The target is a minimum direct gap of 7.10 eV for MgSiO3 (Cmcm), with a tolerance of 0.01 eV. The setting varied is pressure, and each point is calculated with HSE06 in VASP 6.6.1. Runs are restricted to 0, 1.5, 3 and 4.5 GPa, with no intermediate settings possible.

Starting from 4.5 GPa gives 7.36 eV. Too high a value from the first run, made at the outermost setting, leaves one side to search. Running 1.5 GPa next yields 7.19 eV. The last two runs, joined by a straight line, point to about -0.1 GPa. At 0 GPa, the nearest setting available, the result is 7.10 eV. With the result this close to 7.10 eV, within the tolerance, no further runs are needed. The search took three runs.

Table of all runs in chronological order:

| pressure (GPa) | minimum direct gap (eV) |
|---|---|
| 4.5 | 7.36 |
| 1.5 | 7.19 |
| 0 | 7.10 |